# Searching films with (101) faces that contain oxygen for a given band gap

Which of 12 films with (101) faces that contain oxygen has a band gap of 3.1 eV, within 0.1 eV? We calculate the band gap with PBEsol in the unnamed plane-wave code, one candidate at a time.

Earlier calculations give the mean nearest-neighbour distance of each candidate, as the following table lists.

```
candidate	crystal structure	film	mean nearest-neighbour distance (Å)
LaNbO4(101)	I4_1/a	9.7 Å	1.94
TiO2(101)	I4_1/amd	7.0 Å	1.85
Ba3Sc2O6(101)	I4/mmm	4.0 Å	2.15
TeO2(101)	P4_12_12	12.2 Å	1.91
LaZnPO(101)	P4/nmm	7.3 Å	2.32
HfO2(101)	P4_2/nmc	5.8 Å	2.08
Bi2TeO2(101)	I4/mmm	3.8 Å	2.31
BeO(101)	P4_2/mnm	4.6 Å	1.52
Zr5S2O8(101)	–	15 Å, S at the surface	2.16
Ba2LuCu3O6(101)	P4/mmm	3.6 Å	1.99
MgTaNbO6(101)	P-42_1m	8.4 Å	1.90
GeO2(101)	P4_12_12	12.3 Å	1.77
```

The choice of the next candidate follows a trend seen in earlier results for films with (101) faces that contain oxygen: a larger mean nearest-neighbour distance mostly comes with a smaller band gap.

The search starts with Zr5S2O8(101). Its band gap is 2.1 eV. The value lies below the target. We therefore choose Ba2LuCu3O6(101), with a smaller mean nearest-neighbour distance of 1.99 Å, and obtain 0.0 eV. Against the rule of thumb, the result for Ba2LuCu3O6(101) moves away from the target. The mean nearest-neighbour distance is thus only part of the picture, and we go on. Since the result falls short of the target, the next candidate has a smaller mean nearest-neighbour distance. We take BeO(101) (1.52 Å) and find 5.3 eV. From a linear estimate through the last two points, the target requires a mean nearest-neighbour distance near 1.72 Å. The nearest remaining candidate is GeO2(101), at 1.77 Å, which gives 3.1 eV. With this crystal the search reaches its goal. It takes four runs in all.